Search over pressure for Lu2Si2O7 (C2/m): the change in volume per atom should come to -7.1 % within 0.4 %. Calculations: PBEsol, the unnamed code. Calculations can be done at 4, 8, 12 and 16 GPa only.

First run at 4 GPa: -2.5 %. First run at an extreme setting: the value is too high. All remaining settings lie on one side of it. Next is 8 GPa, with a result of -5.0 %. On a straight line through the last two runs, the target falls at about 11.4 GPa. The run at 12 GPa, closest to that, gives -7.3 %. That is near enough to -7.1 %, so the search ends after three runs.